Which of 10 crystals that contain arsenic has a maximum zone-centre phonon frequency without LO shift of 275.3 cm⁻¹, within 10.0 cm⁻¹? Maximum zone-centre phonon frequency without LO shift is calculated one candidate at a time with PBEsol in the unnamed plane-wave code. The bulk modulus of each candidate is known from earlier calculations.

| candidate | bulk modulus (GPa) |
|---|---|
| Sc3GaAs4 (P3m1) | 61.5 |
| Al7Sb2As2P3 (R3m) | 70.3 |
| In3AsP2 (Imm2) | 63.0 |
| Ga2SbAsN2 (P3m1) | 89.7 |
| Ni2AsBr (P-4m2) | 81.8 |
| BaBiAsO6 (P312) | 91.4 |
| In7Sb2As4P (R3m) | 52.0 |
| InBAsP (Pmm2) | 89.6 |
| Ca6As3P (R-3m) | 39.8 |
| Ni5SiAs (P4/mmm) | 205.9 |

Earlier results for crystals that contain arsenic show that those with a higher bulk modulus mostly have a higher maximum zone-centre phonon frequency without LO shift. This guides the choice.

1. First candidate: In3AsP2, maximum zone-centre phonon frequency without LO shift 322.4 cm⁻¹.
2. This is too high, so a crystal with a lower bulk modulus is taken next: In7Sb2As4P, whose bulk modulus is 52.0 GPa. It gives 295.7 cm⁻¹.
3. By a straight line through the last two points, the target lies near 43.6 GPa in bulk modulus. Ca6As3P (39.8 GPa) is nearest and gives 265.9 cm⁻¹.

That meets the target. The search ends with this crystal after three runs.